Which of these 11 antimony-doped crystals reaches a substitution energy of 5.90 eV, within 0.20 eV? Candidates are calculated singly with PET-OMat-S in UPET 0.3.1.

From earlier calculations, the candidates have the following values of change in volume per atom.

| candidate | crystal structure | defect | change in volume (%) |
|---|---|---|---|
| Zn6TeS5 | P3m1 | Sb-doped, cell of 36 atoms | 2.850 |
| Si3Ge5Sn3C | P3m1 | Sb-doped, cell of 36 atoms | 1.804 |
| LiFeP | P4/nmm | Sb-doped, cell of 24 atoms | 3.911 |
| V2Si3C5 | P3m1 | Sb-doped, cell of 40 atoms | 2.296 |
| LaAl2Ge2 | P-3m1 | Sb-doped, cell of 30 atoms | 1.767 |
| MgHgTeSe | R3m | Sb-doped, cell of 32 atoms | −0.281 |
| PtSe | P4_2/mmc | Sb-doped, cell of 32 atoms | 1.327 |
| Si6Ge5C | P3m1 | Sb-doped, cell of 36 atoms | 1.578 |
| ZnTe | zinc blende | Sb-doped, cell of 32 atoms | 0.152 |
| MgCN2 | R-3m | Sb-doped, cell of 64 atoms | 2.042 |
| Si3Ge3N8 | P31c | Sb-doped, cell of 28 atoms | 4.405 |

Earlier results for antimony-doped crystals show change in volume per atom and substitution energy mostly rising together: a larger change in volume per atom, a higher substitution energy. The next candidate is chosen accordingly. Candidate 1 is Sb-doped MgCN2, which gives 4.58 eV. This is too low, so a crystal with a larger change in volume per atom comes next: Sb-doped Zn6TeS5, with a change in volume per atom of 2.850 %. It gives 3.00 eV. The value for Sb-doped Zn6TeS5 is further off than before, against the rule of thumb. Change in volume per atom is not all that matters, and the search continues. Since the value is too low, Sb-doped Si3Ge3N8 follows, its change in volume per atom being larger at 4.405 %. It yields 5.79 eV. This is the crystal sought, found after three runs.